The goal is the biaxial strain in the (001) plane at which CdHg2Te3 (Imm2) has an in-plane stress of −0.5 GPa, to within 0.1 GPa. Runs use LDA in CP2K 2026.2. Runs are only possible at the settings -2.4, -1.2, +1.2 and +2.4 %.

A first run at +2.4 % yields 0.9 GPa.
The value so far is too high. Since more stretching needs more tensile stress, the next setting is −1.2 %, which gives −0.5 GPa.
With this result inside the tolerance, the search is complete.